**Matching a target maximum zone-centre phonon frequency without LO shift within crystals of two elements**

To find a crystal among 14 crystals of two elements with a maximum zone-centre phonon frequency without LO shift of 550.5 cm⁻¹ to within 20.0 cm⁻¹, sequential BLYP calculations were carried out in SIESTA.

Values of the volume per atom from earlier calculations were available for all candidates and are given below.

```
candidate   structure  volume per atom (Å³)
TaC           WC type                  12.0
MoN           WC type                  10.7
CoRu        NiAs type                  13.1
ZrO2         P4_2/nmc                  12.1
Li3Ag           Fm-3m                  16.9
TiRu        CsCl type                  15.3
WO3         ReO3 type                  14.5
Ti3Au      Cu3Au type                  17.5
Ti3Ag      Cu3Au type                  17.8
TiO2         P4_2/nmc                  10.6
HfTi3          P4/mmm                  19.2
TiPt        CsCl type                  16.8
Ta2Rh          I4/mcm                  17.8
TiZn        CsCl type                  15.9
```

Previous results on crystals of two elements showed the volume per atom and the maximum zone-centre phonon frequency without LO shift mostly moving in opposite directions, those with a larger volume per atom having a lower maximum zone-centre phonon frequency without LO shift. This guided the search.

The calculation for Li3Ag, the first candidate, yielded 364.1 cm⁻¹.

The value lay below the target, and the search moved to a smaller volume per atom. The candidate WO3, with a volume per atom of 14.5 Å³, gave 563.5 cm⁻¹.

This crystal was therefore identified as the one sought, and the search ended after two runs.